Task: among 12 crystals of space group P4/mmm, identify one whose maximum instantaneous d-shell moment is 1.82 μB to within 0.06 μB. The maximum instantaneous d-shell moment is obtained with PBEsol+DMFT calculations in w2dynamics, one crystal at a time. The crystal structures had previously been relaxed with PBEsol. DMFT describes the paramagnet at 600 K.

We begin with the maximum lasting d-shell moment of each candidate, known from earlier calculations.

| candidate | max. lasting moment of a d shell (μB) |
|---|---|
| MnSi2 | 0.23 |
| MnNi6Sn | 3.37 |
| Mn4Al5Co | 2.27 |
| CoPt | 1.22 |
| FeNi2Pd | 2.72 |
| Fe6CoGe | 2.23 |
| Ti2Al5Co | 0.49 |
| Co2NiPt | 1.20 |
| MnZn2 | 2.72 |
| FePt | 2.54 |
| LuGa5Co | 0.06 |
| MnAl | 2.25 |

For crystals of space group P4/mmm, earlier results show the maximum instantaneous d-shell moment is mostly larger where the maximum lasting d-shell moment is larger. That points the way.

1. The calculation for Mn4Al5Co, taken first, gives 2.77 μB.
2. Above target, so the next candidate has a smaller maximum lasting d-shell moment. This is Ti2Al5Co, at 0.49 μB, giving 1.65 μB.
3. The result is too low, so a crystal with a larger maximum lasting d-shell moment comes next: Co2NiPt, with a maximum lasting d-shell moment of 1.20 μB. It gives 1.75 μB.
4. The value is too low. Moving to a larger maximum lasting d-shell moment, Fe6CoGe (2.23 μB) gives 2.54 μB.
5. The linear estimate for the maximum lasting d-shell moment is about 1.29 μB. The nearest candidate left is CoPt (1.22 μB), giving 1.78 μB.

The result agrees with the target of 1.82 μB within the tolerance, so this is the crystal sought.